We sought, among 10 crystals that contain nitrogen, a crystal with a band gap of 0.987 eV to within 0.200 eV. Candidates were calculated one after another with HSE03 using the unnamed plane-wave code. Prior to these calculations, the geometries were relaxed with rVV10.

Below, each candidate is listed together with its known mean atomic mass.

| candidate | mean atomic mass (u) |
|---|---|
| Ga2PN (P-6m2) | 46.11 |
| GaB3P2N2 (Pmm2) | 24.01 |
| AlB5N6 (P-62m) | 13.76 |
| AlBN2 (Amm2) | 16.45 |
| GaB3As2N2 (Pmm2) | 35.00 |
| BN (Fmm2) | 12.41 |
| GaB3Sb2N2 (Pmm2) | 46.71 |
| BSbN2 (Amm2) | 40.15 |
| Al2PN (P-6m2) | 24.74 |
| BN (P6_3/mmc) | 12.41 |

For crystals that contain nitrogen, earlier results indicate that the band gap is mostly smaller where the mean atomic mass is higher. The search made use of this relation.

The search started with BSbN2, whose band gap comes out as 0.000 eV.

The value lies below the target. The next candidate, GaB3As2N2, has a lower mean atomic mass of 35.00 u and gives 0.609 eV.

As the result falls short of the target, we turned to a crystal with a lower mean atomic mass, namely Al2PN (24.74 u), which yields 0.450 eV.

Contrary to the rule of thumb, the result for Al2PN moved away from the target, indicating that the mean atomic mass is not the only factor. With the value below the target, the search moved to GaB3P2N2, a crystal with a lower mean atomic mass (24.01 u), which gives 0.997 eV.

The result lies within the tolerance, and this crystal is therefore the one sought.